### Which pressure gives InCuSn (I4mm) the volume per atom we want?

In this exercise, we look for the pressure at which InCuSn (I4mm) has a volume per atom of 20.59 Å³, to within 0.05 Å³. The calculations use PET-OMat-S in UPET. In this exercise, calculations are limited to 0, 1, 2 and 3 GPa.

We start at 0 GPa and get 21.34 Å³. At this point the result is too high, and pressure lowers the volume per atom. The search therefore continues with 1 GPa, which yields 20.94 Å³. Drawing a straight line through the last two results, we expect the target at about 1.9 GPa. We run at the closest available setting, 2 GPa, and get 20.60 Å³. We are within the tolerance now, so the search stops here after three runs.